# Which of the crystals of space group P4/mmm has the Debye temperature I need

Goal: find which of 14 crystals of space group P4/mmm comes to a Debye temperature of 331.84 K, within 10.00 K. I ran CHGNet 0.3.0 in the chgnet package, one candidate after another.

From earlier calculations I have the mean nearest-neighbour distance for every candidate:

```
candidate,mean nearest-neighbour distance (Å)
LaHf2CuO6,2.2013
ZnSnPF,2.3652
LiTiO2,1.9864
BaCoCO2,2.1376
Re2MoO9,1.8912
MoTeO6,1.9188
MgCdO2,2.2700
W3Mo,2.7570
Ca2VGeO6,2.0503
SrCoCO2,2.0459
CaCoCO2,2.0022
Ba2VNiO6,2.1021
CdCuO2,2.2714
Ta3Mo,2.8391
```

Among crystals of space group P4/mmm, a larger mean nearest-neighbour distance has mostly gone with a lower Debye temperature in earlier results, so I let that guide which candidate to try.

For BaCoCO2, the first one I calculated, the Debye temperature is 430.89 K. To bring the value down I chose CdCuO2, with a larger mean nearest-neighbour distance (2.2714 Å). It gives 326.81 K. The result for CdCuO2 is 326.81 K, close enough to 331.84 K. Done after two runs.